For GaW3N (Pm-3m), we vary the strain along [001] under uniaxial stress and calculate the mean nearest-neighbour distance with PET-OMat-S in UPET until it meets 2.199 Å, within 0.002 Å. The available runs cover -3.6, -2.4, -1.2 and 0 % and no other settings.

At 0 %, the first calculation yields 2.232 Å. Because stretching a crystal usually moves its atoms apart, a result that is too high points to −1.2 % as the next setting. That run gives 2.221 Å. From a linear estimate on the last two points, the target lies at about −3.6 %. The run at the nearest setting, −3.6 %, gives 2.200 Å. That is within the tolerance, which ends the search after three runs.